The question here is which biaxial strain in the (0001) plane brings the minimum direct gap of GaAsO4 (P3_121) to 3.023 eV, within 0.004 eV. We answer it with PBE calculations in CP2K 2026.2. Runs are possible at -2, -1, 0, +1 and +2 %, and at no other settings.

At 0 %, the first calculation comes out at 3.073 eV. That lies above the target. To see which way to go, a second run is made at +1 %, and it gives 3.050 eV.

The last two runs, joined by a straight line, reach the target at roughly +2.2 %. So the next run is at +2 %, the nearest setting available, giving 3.025 eV. That is within the tolerance, so the search ends here after three runs.